Which pressure brings the density of Pd2Si (P6_3/mmc) to 10.407 g/cm³, within 0.040 g/cm³? Calculations with PBEsol, done in Quantum ESPRESSO 7.5, settle this. The choice of setting is limited to 0, 5, 10, 15 and 20 GPa.

Start at 0 GPa. The run gives 9.611 g/cm³. The value is too low. We know that pressure raises the density. So we move to 10 GPa. The result is 10.059 g/cm³. The last two runs define a straight line. It meets the target near 17.8 GPa. The closest setting is 20 GPa, which gives 10.434 g/cm³. This matches 10.407 g/cm³ within the tolerance. The search stops after three runs.